We look among 14 crystals that contain selenium for one whose minimum direct gap equals 2.305 eV to within 0.060 eV. Each candidate in turn receives an LDA calculation in Elk. We take the crystal structures from relaxations carried out beforehand with PBE.

Before any calculation, we have the mean atomic mass of every candidate, as follows.

| candidate | structure | mean atomic mass (u) |
|---|---|---|
| MgSe | wurtzite | 51.64 |
| Mg2Zn2SeS3 | P3m1 | 44.32 |
| PbSe | rock salt | 143.09 |
| MgCdSe2 | P3m1 | 73.66 |
| BaMgSe2 | R-3m | 79.89 |
| YHSe | P-6m2 | 56.30 |
| MgHgTeSe | Pmm2 | 107.87 |
| ZnCd2Se3 | I-4m2 | 87.85 |
| CdSe | wurtzite | 95.69 |
| CdPbSe2 | R-3m | 119.39 |
| Cd2SeS | P3m1 | 83.96 |
| MgHgSe2 | P-4m2 | 95.71 |
| LiSbTeSe | P3m1 | 83.82 |
| CdSe | zinc blende | 95.69 |

The choice of the next candidate follows a trend seen in earlier results for crystals that contain selenium: a higher mean atomic mass mostly comes with a smaller minimum direct gap.

A first calculation, for MgHgSe2, returns 0.351 eV.

The value lies below the target. We therefore choose MgSe, with a lower mean atomic mass of 51.64 u, and obtain 2.286 eV.

The crystal therefore satisfies the condition, and the search stops here.